### A crystal with the wanted volume per atom among crystals that contain nitrogen

This entry follows a search through 12 crystals that contain nitrogen for a volume per atom of 14.948 Å³, within 0.400 Å³. Each candidate is calculated in turn with rVV10, using the unnamed code.

We already have the mean atomic mass for all candidates, as shown here:

| candidate | structure | mean atomic mass (u) |
|---|---|---|
| B3P2N | Cmcm | 18.1 |
| Zr2NbCN2 | Pm | 52.6 |
| YPbI2N | P-6m2 | 112.8 |
| Al5InAsN5 | P3m1 | 32.9 |
| B2PN | P-6m2 | 16.7 |
| AgCNO | Ama2 | 37.5 |
| H4CN2O | P2_1/c | 7.5 |
| BN | rock salt | 12.4 |
| Al4Ga2Sb3N3 | P3m1 | 54.6 |
| Al2B2PN3 | P-6m2 | 18.6 |
| ScBN2 | Pmma | 20.9 |
| PNF2 | Cmc2_1 | 20.7 |

Among crystals that contain nitrogen, a higher mean atomic mass has mostly gone with a larger volume per atom in earlier results, and the search uses that as a guide.

The search begins with H4CN2O, at 8.861 Å³.

Since that is too low, we pick AgCNO, whose mean atomic mass is higher at 37.5 u. Its result is 14.872 Å³.

With 14.872 Å³, AgCNO reaches the target. It took two runs.